Objective: a density of 2.055 g/cm³ ± 0.030 g/cm³ for KCl (rock salt), reached by adjusting the share of Cl replaced by H. Method: PET-OMAD-S, run in UPET 0.3.1. Runs can only be made at the following settings: 0, 25, 50, 75 and 100 %.

Starting at 75 %, the result is 1.564 g/cm³. Since the value is too low and one run does not show the trend, the next run is at 50 %. Result: 1.705 g/cm³. The last step went the right way but not far enough. The next run, at 25 %, gives 1.871 g/cm³. The value moved toward the target without reaching it. A run further on, at 0 %, yields 2.036 g/cm³. This is within tolerance of the target, and the search ends.